Finding the biaxial strain in the (110) plane that gives TiTaRu2 (P4/mmm) the wanted density

The aim of this search is the biaxial strain in the (110) plane that brings the density of TiTaRu2 (P4/mmm) to 12.28 g/cm³ within 0.02 g/cm³. All runs use AM05 in VASP. For this question I am limited to the settings -2, -1, 0, +1 and +2 %, and I cannot place runs between them.

At +1 % I get 12.06 g/cm³. The value so far was too low. Since stretching a crystal usually lowers its density, I moved to −1 %, on the side this points to, and obtained 12.28 g/cm³. This result lies within the tolerance, and I ended the search at this point.